Finding a crystal with a set minimum direct gap among crystals that contain selenium

Among 12 crystals that contain selenium, the aim was a minimum direct gap of 0.381 eV to within 0.030 eV. Each candidate was calculated in turn with optB88-vdW in VASP 6.6.1. Before these calculations, the crystal structures were relaxed with rev-vdW-DF2.

The table gives the mean atomic mass of each candidate, known in advance.

```
candidate    structure  mean atomic mass (u)
Zr2SeS3           P3m1                    60
SnPb3Te2Se2         Pm                   144
Pb8Se5S3            Pm                   134
GeSe              Pnma                    76
Pb8Se7S           Amm2                   140
GeBi3SbSe7        P3m1                   115
Sn2SeS          Pmn2_1                    87
SnSe              Pnma                    99
Ga4TeSe3        P6_3mc                    80
GeBiSbSe4          R3m                   103
GeSnSe2         Pmc2_1                    87
Ge3SnTe2Se2         Pm                    94
```

For crystals that contain selenium, a higher mean atomic mass had mostly come with a smaller minimum direct gap in earlier results, so the search followed that trend.

First, SnSe was calculated and gave 0.793 eV. The result was above the target, so Pb8Se5S3 came next, at a higher mean atomic mass of 134 u. It gave 0.366 eV. This was the crystal the search had been looking for, found after two runs.